The aim is to find, among 11 crystals of three elements, a crystal whose shear modulus comes to 13.50 GPa within 2.00 GPa. The shear modulus of one candidate at a time is calculated with SevenNet-0 in SevenNet.

For each candidate, the volume per atom is already available from earlier calculations and is collected in the table that follows.

| candidate | structure | volume per atom (Å³) |
|---|---|---|
| Hf8C3N3 | Cm | 13.89 |
| Pb2TeSe | P4/mmm | 32.92 |
| YGa4N5 | R-3m | 10.82 |
| Nb3V3Ga2 | R32 | 15.66 |
| Zr2SN | P4/mmm | 14.88 |
| Al2CuAg | Cm | 15.18 |
| LiMgBi | half-Heusler | 24.05 |
| Ca4Li5Al3 | P2/m | 24.27 |
| LaScAl4 | Pmma | 20.45 |
| Ni3Sn2Sb2 | C2/m | 18.61 |
| Zr3PtSi4 | Pm | 17.38 |

Earlier results for crystals of three elements show that those with a larger volume per atom mostly have a lower shear modulus, and this guided the choice of candidates.

The search begins with Nb3V3Ga2, and the calculation gives 53.34 GPa. The result is too high. A crystal with a larger volume per atom is chosen next, namely Ca4Li5Al3, with 24.27 Å³, and the calculation gives 12.21 GPa. This crystal is therefore the one the search was looking for, found after two runs.